## Finding the biaxial strain in the (0001) plane that gives WN (wurtzite) a target density of states near the Fermi level

At which biaxial strain in the (0001) plane does the density of states near the Fermi level of WN (wurtzite) reach 0.60 states/eV per atom, within 0.01 states/eV per atom? Calculations with PBE in GPAW 26.7.0 answer this. Runs are possible at -3.6, -2.4, -1.2 and 0 % and at no other setting.

A first run is made at 0 %, and it gives 0.70 states/eV per atom. Next comes -2.4 %, which gives 0.64 states/eV per atom. It is chosen because the first run, made at the extreme setting, gave a value that was too high, so only settings on the opposite side are left to try.

A linear estimate based on the last two runs gives about -4.0 %. Running at the nearest setting, -3.6 %, yields 0.60 states/eV per atom. This meets the target of 0.60 states/eV per atom within the tolerance, and the search ends.

Here are all the runs in the sequence in which they were done.

| strain (%) | DOS within 0.2 eV of the Fermi level (states/eV per atom) |
|---|---|
| 0 | 0.70 |
| -2.4 | 0.64 |
| -3.6 | 0.60 |